Runs with LDA in CP2K were used to locate the biaxial strain in its plane at which the minimum optical phonon frequency of ZrCl (single layer) equals 73.7 cm⁻¹ to within 0.7 cm⁻¹. Only -0.8, 0, +0.8 and +1.6 % are available as settings for the runs.

The first run is at 0 % and gives 78.8 cm⁻¹. The result lies above the target, so a second point is needed to find the direction. At +0.8 % the value is 83.2 cm⁻¹. A straight line through the last two runs reaches the target at about -0.93 %. The nearest available setting is -0.8 %, which gives 73.5 cm⁻¹. The value is acceptably close to 73.7 cm⁻¹, so no further runs are needed.